The aim was to find the share of Se replaced by Te at which the lattice parameter b of Ge3PbSe3S (Pm) reached 3.9230 Å within 0.0100 Å. This was determined from rev-vdW-DF2 calculations in VASP 6.6.1. The grid of settings comprised 0, 33.3, 66.7 and 100 % only.

The first run, at 100 %, gave 4.1471 Å. A value that was too high came from the first run, which used an extreme setting. The remaining settings all lay on one side, so 33.3 % was taken next, with a result of 4.0363 Å. The change was in the right direction but insufficient. Continuing to 0 % gave 3.9285 Å. The run at 0 % gave 3.9285 Å, which met the target of 3.9230 Å.

For reference, the runs were collected in the table below, arranged in the sequence in which they were made.

```
share replaced (%),b (Å)
100,4.1471
33.3,4.0363
0,3.9285
```